Which biaxial strain in the (001) plane brings the volume per atom of AlGaIn2As3P (Cm) to 26.12 Å³, within 0.06 Å³, was established by successive PET-OMat-S calculations with UPET 0.3.1. Calculations are available only at -1.2, 0, +1.2 and +2.4 %, so the search is confined to these settings.

The search begins at 0 %, where the value is 25.70 Å³.

It is known that stretching a crystal usually gives it more volume. As the result so far was too low, the search continued with +1.2 %, yielding 26.08 Å³.

This is close enough to the target of 26.12 Å³, and the search ended after two runs.